The question is which of 11 crystals that contain iron has a density of 8.1 g/cm³, within 0.1 g/cm³. The density is calculated for one candidate at a time, with r2SCAN in VASP 6.6.1. The mean atomic mass of all candidates is already available. It is listed below.

```
candidate,mean atomic mass (u)
FeCo3Ni (R3m),58.3
Sr2TaFeO6 (P4/mmm),50.8
MnFeNi3Pd3 (P4mm),75.8
Fe3Sn (Fm-3m),71.6
FeGePb (P4_2/mcm),111.9
MnFe4Co3 (Cmmm),56.9
FeCoNi (I4mm),57.8
Nb2FeCo3 (P6_3/mmc),69.7
FeSn (P6/mmm),87.3
Fe3Si (Cu3Au type),48.9
FeGePb (P4/mbm),111.9
```

Within crystals that contain iron, crystals with a higher mean atomic mass mostly show a higher density. This comes from earlier results. It guides which candidate we try.

1. We start with FeGePb (P4_2/mcm). The calculation gives 9.8 g/cm³.
2. This result is too high. A crystal with a lower mean atomic mass is tried next. That is MnFeNi3Pd3, with a mean atomic mass of 75.8 u. It gives 9.8 g/cm³.
3. The value lies above the target. So the next candidate should have a lower mean atomic mass. We take Fe3Si, whose mean atomic mass is 48.9 u. The result is 7.0 g/cm³.
4. The last two results define a straight line. That line reaches the target at a mean atomic mass of about 59.5 u. Of the candidates left, FeCo3Ni is nearest (58.3 u). It yields 8.8 g/cm³.
5. A linear estimate suggests a mean atomic mass of about 54.6 u. No remaining candidate is closer to this than MnFe4Co3, at 56.9 u. The calculation gives 8.1 g/cm³.

This value is close enough to 8.1 g/cm³. The search is complete after five runs.